## Tuning the density of GeSnSeS3 (P1) by biaxial strain in the (001) plane

I look for the biaxial strain in the (001) plane that gives GeSnSeS3 (P1) a density of 3.703 g/cm³, within 0.007 g/cm³. Method: r2SCAN, run in VASP 6.6.1. Only -1.5, 0, +1.5 and +3 % can be computed, so I stay with those.

I begin with +1.5 % and get 3.652 g/cm³. So far the result is too low. I know that stretching a crystal usually lowers its density. That points to 0 %, and there I got 3.699 g/cm³. This is close enough to 3.703 g/cm³. The search ends after two runs.